# Search over thickness of a hydrogen-capped film with (111) faces for the target band gap of Si (diamond)

This entry tracks a search for the thickness of a hydrogen-capped film with (111) faces that brings the band gap of Si (diamond) to 1.11 eV, within 0.03 eV, using r2SCAN calculations in VASP. Bear in mind that we can only look at 6.3, 9.4, 12.6 and 15.7 Å, since those are the settings for which runs can be done here.

At 12.6 Å, the starting point, the result is 1.20 eV. The value is above the target. With only one point the direction is not yet known, so we tried 15.7 Å next and got 1.11 eV. The search is finished: the result lies within the tolerance, reached in two runs.